A target elastic constant C13 among crystals of space group P3m1 that contain silver

We want to find, among 14 crystals of space group P3m1 that contain silver, a crystal whose elastic constant C13 is 20.3 GPa, allowing 3.0 GPa. The elastic constant C13 is calculated for one candidate after another with PET-OMat-S in UPET.

The following table lists the volume per atom for each candidate, taken from earlier calculations.

| candidate | volume per atom (Å³) |
|---|---|
| Cu2Ag7Sn3 | 19.094 |
| K3NaAg8 | 24.181 |
| CuAgRu | 14.463 |
| CuAgPt | 15.038 |
| AlCo2Ag2As | 15.291 |
| In2Cu3Ag | 17.432 |
| InCuAgPd | 17.251 |
| Ga2Cu3Ag | 14.491 |
| InAgAu3 | 21.034 |
| InAg2Au | 19.617 |
| Ni2AgAuPd2Sn2 | 18.808 |
| NbAl2Co8Ag | 12.441 |
| GaCuAg | 15.558 |
| Al2Cu3Ag | 14.088 |

We are guided by earlier results for crystals of space group P3m1 that contain silver, in which those with a larger volume per atom mostly show a lower elastic constant C13. The search begins with Ni2AgAuPd2Sn2, whose elastic constant C13 turns out to be 64.8 GPa. Too high. The next candidate, K3NaAg8, has a larger volume per atom of 24.181 Å³ and gives 19.2 GPa. This is the crystal we were looking for, and the search ends here.